**Finding the biaxial strain in the (001) plane at which Cu4Pd (P4_2/m) reaches a given in-plane stress**

We seek the biaxial strain in the (001) plane at which Cu4Pd (P4_2/m) has an in-plane stress of 2.10 GPa, to within 0.30 GPa. The in-plane stress is calculated with r2SCAN using VASP 6.6.1. Consider only -2.4, -1.2, +1.2 and +2.4 %, since runs at any other setting are not possible here.

A first calculation at -1.2 % gives -1.76 GPa. The current result is too low. It is known that more stretching needs more tensile stress. The search therefore moves to +1.2 %, which gives 1.33 GPa. The last step went the right way but not far enough. The next run is at +2.4 %, further on, and gives 2.09 GPa. The value is accepted. In total, three runs were made.